Target mean nearest-neighbour distance within a set of crystals that contain mercury

Goal: find which of 12 crystals that contain mercury has a mean nearest-neighbour distance of 2.50 Å, within 0.02 Å. Candidates are calculated one at a time with SevenNet-l3i5 in SevenNet 0.13.0. The mean atomic mass is available for all candidates:

| candidate | structure | mean atomic mass (u) |
|---|---|---|
| CaHgF4 | Cmmm | 52.8 |
| LiHg3O2 | R-3m | 106.8 |
| MgHg2Te2Se | I-4m2 | 126.6 |
| Zn2Hg2Se3S | Pm | 100.1 |
| Cd2HgSe2S | I-4m2 | 102.6 |
| MgHg3Se2S2 | R3m | 106.0 |
| Zn5HgSe6 | Pm | 83.4 |
| HgZnTe2 | R3m | 130.3 |
| SrHgF3 | R3c | 69.0 |
| CuAuHg2Si2 | F222 | 119.6 |
| Cu2HgSiTe4 | Pmn2_1 | 108.3 |
| MgZnHg2Se4 | I-42m | 100.8 |

Among crystals that contain mercury, a higher mean atomic mass has mostly gone with a larger mean nearest-neighbour distance in earlier results, and the choice follows this.

The first calculation, for CuAuHg2Si2, gives 2.70 Å. The result is above the target, so the next candidate has a lower mean atomic mass. Zn2Hg2Se3S, at 100.1 u, gives 2.49 Å. The target of 2.50 Å is met, and the search ends with this crystal.